The aim is a crystal among 11 crystals of space group C2/m whose effective electron mass is 0.327 mₑ, within 0.020 mₑ. The effective electron mass is obtained with PBEsol in VASP 6.6.1 for one candidate after another.

For each candidate, the band gap is known from earlier calculations:

| candidate | band gap (eV) |
|---|---|
| Sr2WO5 | 2.8 |
| KHgS | 1.0 |
| HfSiGe4N8 | 1.0 |
| HfSiGe2O8 | 2.4 |
| K2BiSbTe4 | 0.8 |
| Ca3Nb4Pb3S16 | 1.3 |
| YSc4AlIn2N8 | 1.1 |
| Lu2Pb2O7 | 1.1 |
| RbCu3S2 | 0.5 |
| Mg3ZnSe4 | 0.8 |
| Zn2Al2GaInO8 | 2.5 |

For crystals of space group C2/m, earlier results link the band gap to the effective electron mass: where the band gap is larger, the effective electron mass is mostly larger. The choice of candidates follows this.

The first candidate is K2BiSbTe4, with an effective electron mass of 0.136 mₑ.

With the value too low, the next candidate is Ca3Nb4Pb3S16, with a larger band gap (1.3 eV). It yields 0.823 mₑ.

This is too high, so a crystal with a smaller band gap is next: KHgS, at 1.0 eV. It gives 0.336 mₑ.

This crystal satisfies the target, and no further candidates are needed.